## Setting the strain along a shortest lattice vector under uniaxial stress to match a wanted maximum zone-centre phonon frequency without LO shift for GeC (single layer)

Goal of this workflow: a maximum zone-centre phonon frequency without LO shift of 838.13 cm⁻¹ (within 1.00 cm⁻¹) for GeC (single layer), reached by adjusting the strain along a shortest lattice vector under uniaxial stress. Each run is a PET-MAD-S 1.6 calculation in UPET 0.3.1. The set of settings that can be run is fixed to -0.8, 0, +0.8 and +1.6 %.

We start at 0 % and get 846.87 cm⁻¹.

We are above the target, but one run does not give us a slope. At +0.8 %, the next run gives 838.01 cm⁻¹.

The result falls within the tolerance, which completes the search.